The aim is to find the biaxial strain in the (001) plane at which the volume per atom of Ti2CN (P4/mmm) reaches 10.20 Å³, within 0.02 Å³. This is determined by calculations with PBE in CP2K 2026.2. Calculations are available only at the following settings: 0, +1, +2 and +3 %.

Run 1 is made at 0 % and gives 9.88 Å³. It is known that stretching a crystal usually gives it more volume. As the value was too low, the search moved to +1 %, and the result was 10.04 Å³.

A straight line through the last two runs reaches the target at about +2.0 %. The nearest available setting is +2 %, which gives 10.19 Å³. This lies within the tolerance of the target value, and the search ends here.